I look for the strain along [0001] under uniaxial stress that gives NiBi (NiAs type) a transverse strain of -0.34 %, within 0.08 %. Method: optB88-vdW, run in VASP 6.6.1. The available settings are -2, -1, +1 and +2 %, and nothing in between.

I begin with -1 % and get 0.38 %.

I need to correct a value that is too high. Given that a crystal that is stretched in one direction usually shrinks across it, the setting to try is +1 %. It yields -0.38 %.

This is close enough to -0.34 %. The search ends after two runs.